# Search among crystals that contain germanium for a given band gap

This search covers 10 crystals that contain germanium. It seeks a band gap of 1.46 eV (tolerance 0.10 eV) and calculates it with optB88-vdW in VASP for one candidate at a time. Before these calculations, each structure was relaxed with PBE.

The table gives the known mean atomic mass for every candidate.

```
candidate    structure  mean atomic mass (u)
TiFe6Ge6        P6/mmm                  63.0
SiGePbO6            P2                  44.9
SiGe2PbO8           C2                  42.4
Sc5Ge3        P6_3/mcm                  55.3
Si4GeSnAs8          Pm                  64.5
Pt2SiGe         P2_1/m                 122.7
NaSiGeN3            Cm                  27.6
Hf3GeO8             Cm                  61.3
Y2GeSnO7            Cm                  43.7
Ni2Pt2Si3Ge         Pm                  83.1
```

Among crystals that contain germanium, a higher mean atomic mass has mostly gone with a smaller band gap in earlier results, and the choice follows this.

First: TiFe6Ge6, with a band gap of 0.00 eV. The result falls short, so the search moves to a lower mean atomic mass: SiGe2PbO8 (42.4 u) yields 1.63 eV. Joining the last two results by a straight line points to a mean atomic mass of about 44.5 u. Among the rest, SiGePbO6, at 44.9 u, is closest. Its result is 1.44 eV. That matches the target of 1.46 eV, so this is the crystal sought. The search ends after three runs.